This search asks which biaxial strain in the (010) plane gives MgZnSeS (Pmm2) a density of 3.65 g/cm³, with a tolerance of 0.01 g/cm³. The answer comes from a series of calculations with PBEsol in Quantum ESPRESSO. Only 0, +0.8, +1.6 and +2.4 % are available as settings for the runs, and any answer must be chosen from among them.

A first run at +2.4 % gives us 3.62 g/cm³. Since the result so far is too low and since stretching a crystal usually lowers its density, the sensible next step is +0.8 %. Running it gives 3.69 g/cm³. If we draw a straight line through the two most recent results, it meets the target near +1.71 %. We therefore run at +1.6 %, the closest available setting, and get 3.65 g/cm³. The result lies within the tolerance, which means the search is finished. Reaching 3.65 g/cm³ took three runs.